Crystals of space group P3m1 screened for a target elastic constant C44

The question is this. Which of 11 crystals of space group P3m1 has an elastic constant C44 of 19.23 GPa, within 0.60 GPa? The elastic constant C44 is calculated for one candidate at a time, with Stillinger-Weber in LAMMPS.

For each candidate, the mean nearest-neighbour distance has already been calculated. We collect these values here.

```
candidate	mean nearest-neighbour distance (Å)
Zn8TeSe3S4	2.4023
Zn3TeS2	2.4010
Zn2Hg2Te2SeS	2.5127
Zn3Cd2HgSe6	2.5069
Cd4Se3S	2.5812
Zn3Cd3Te5S	2.6322
ZnCd3Te4	2.7360
Hg6TeSe4S	2.6236
Cd4TeS3	2.5537
Hg4TeS3	2.5635
ZnCd2Hg3Te6	2.7541
```

Earlier results for crystals of space group P3m1 show a pattern. Those with a larger mean nearest-neighbour distance mostly have a lower elastic constant C44. This guides the choice of candidates.

The first candidate is Cd4TeS3. Its elastic constant C44 comes out as 30.94 GPa. This is too high. The next candidate should have a larger mean nearest-neighbour distance. We take ZnCd2Hg3Te6, with a mean nearest-neighbour distance of 2.7541 Å. It gives 14.32 GPa. The last two results define a straight line. It reaches the target at a mean nearest-neighbour distance of about 2.6949 Å. Among those left, ZnCd3Te4 is closest, at 2.7360 Å, and gives 17.02 GPa. This is too low. The next candidate should have a smaller mean nearest-neighbour distance. We take Zn3Cd3Te5S, with a mean nearest-neighbour distance of 2.6322 Å. It gives 19.40 GPa. The result matches the target of 19.23 GPa. This crystal is the one sought.